For SrGa3Pd (Cmcm), the strain along [100] under uniaxial stress is varied until the density comes within 0.004 g/cm³ of 6.596 g/cm³, with each setting calculated in VASP 6.6.1 at the r2SCAN level. Runs are restricted to the settings 0, +1, +2 and +3 %.

The initial setting is +3 %, for which the calculation gives 6.567 g/cm³. Because stretching a crystal usually lowers its density and the current value is too low, +2 % is chosen for the next run. It yields 6.595 g/cm³. This result is accepted as within the tolerance, and the search is concluded.